At which pressure does the net spin moment per atom of BaMnSbF (P4/nmm) come to 0.919 μB, within 0.006 μB? This is determined here by calculations with WC, carried out in SIESTA 5.4.2. The geometries of the crystals come from an earlier relaxation with PBEsol. Runs can be performed at 0, 1.5, 3 and 4.5 GPa, and at no settings in between.

The first run, at 0 GPa, gives 0.964 μB. The opening run sat at one end of the available settings, and the value it produced was too high. The remaining candidates all lie on one side, so 1.5 GPa comes next. Its result is 0.921 μB. This is within the tolerance of the target, so the search ends here.